### Searching films with (100) faces for a set ionisation energy

The task was to find, among 13 films with (100) faces, one whose ionisation energy was 4.69 eV within 0.20 eV. Candidates were calculated one at a time with r2SCAN in the unnamed code.

From earlier calculations, the candidates had the following values of band gap:

| candidate | crystal structure | film | band gap (eV) |
|---|---|---|---|
| Sc4AlN5(100) | I4/m | 10.4 Å | 1.0 |
| KAlF4(100) | – | 7 Å, F at the surface | 7.5 |
| GaCuO2(100) | Pna2_1 | 10.7 Å | 0.5 |
| Al2CuAsSe2(100) | I-4m2 | 3.9 Å | 1.2 |
| Si3Ge(100) | C2 | 10.1 Å, H-capped | 0.6 |
| ZrO2(100) | P4_2/nmc | 21.7 Å | 4.0 |
| TiO2(100) | C2/m | 11.5 Å | 3.2 |
| KNa2AsO4(100) | I-42m | 8.6 Å | 3.9 |
| Pb3O4(100) | Pbam | 10.2 Å | 1.7 |
| AlCu2BS4(100) | I-4 | 10.1 Å | 1.1 |
| Ag3AsS4(100) | Pmn2_1 | 15.5 Å | 1.3 |
| In2CuAsSe2(100) | I-4m2 | 8.4 Å | 0.3 |
| MgTaNbO6(100) | P-42_1m | 7.1 Å | 3.2 |

We relied on a trend seen earlier for films with (100) faces, where those with a larger band gap mostly also had a higher ionisation energy. First, AlCu2BS4(100) was calculated and gave 5.78 eV. The value exceeded the target, so we moved to a smaller band gap and took GaCuO2(100) (0.5 eV), which gave 5.09 eV. Since the result was too high, we chose In2CuAsSe2(100), with a smaller band gap of 0.3 eV. It gave 4.76 eV. This was the crystal being looked for, and the search ended there.